At which pressure does the minimum direct gap of Al2Ga2B3As7 (I-4m2) come to 0.622 eV, within 0.008 eV? This is answered with calculations in CP2K 2026.2, using PBE+D3. Before these calculations, the structures were relaxed with another method. That method was PBEsol. We can run calculations at the following settings only: 0, 2.5, 5 and 10 GPa.

The search starts at 10 GPa. The result is 0.516 eV. The first run was made at a setting at one end of the range, and its value was too low, so only settings on one side remain. The next run therefore uses 2.5 GPa, which gives 0.638 eV. The target lies between the results at 2.5 GPa and 10 GPa. The next run is therefore at 5 GPa, which lies between them. It gives 0.596 eV. Settings 2.5 GPa and 5 GPa sit next to each other in the range. Their results bracket the target of 0.622 eV. Yet both are outside the tolerance. We report 2.5 GPa as the closest, with 0.638 eV. A linear estimate between them gives about 3.5 GPa.